Here's the question. We have 14 point defects in crystals that contain germanium. Which one has a change in volume per atom of -4.83 %, within 0.20 %? We calculate the change in volume per atom with GFN1-xTB in tblite 0.8.0, one candidate at a time. We already know the distance to the site's neighbours of each candidate from earlier calculations. Here they are.

```
candidate  crystal structure                                                            defect  mean distance to neighbours (Å)
Si4Ge3C                P-43m                                        Al-doped, cell of 32 atoms                             2.26
Si2Ge13Sn               P3m1                                                          2.56% In                             2.70
SiGe5Sn4                Imm2                                                          12.5% Sb                             2.64
Si7Ge3Sn2               P3m1                                         P-doped, cell of 36 atoms                             2.47
Si7Ge8Sn                  Cm                                        Sb-doped, cell of 32 atoms                             2.66
Si3Ge2Sn                P3m1                                        Al-doped, cell of 24 atoms                             2.50
Si4Ge7Sn                P3m1                                        Bi-doped, cell of 36 atoms                             2.78
Si5Ge2                  Imma                                                             25% C                             2.17
SiGe3Sn4                P3m1                                        Ag-doped, cell of 32 atoms                             2.49
Ge5Sn3                 P-43m                                                           8.33% C                             2.10
SiGe2                   C2/m                                        Sb-doped, cell of 24 atoms                             2.66
SiGeSn                  P3m1                                        As-doped, cell of 24 atoms                             2.61
Si7Ge                  P-4m2  B-doped, −3% biaxial strain in the (001) plane, cell of 32 atoms                             2.11
GeSn                    Imm2                                         P-doped, cell of 30 atoms                             2.55
```

Earlier results for point defects in crystals that contain germanium show a pattern. Those with a larger distance to the site's neighbours mostly have a larger change in volume per atom. We use that to pick the next candidate.

Let's begin with P-doped Si7Ge3Sn2. We get -0.66 %.

Too high. So next we want a smaller distance to the site's neighbours. That's Ge5Sn3 with 8.33% C, at 2.10 Å. It gives -4.93 %.

So this is the crystal we were looking for.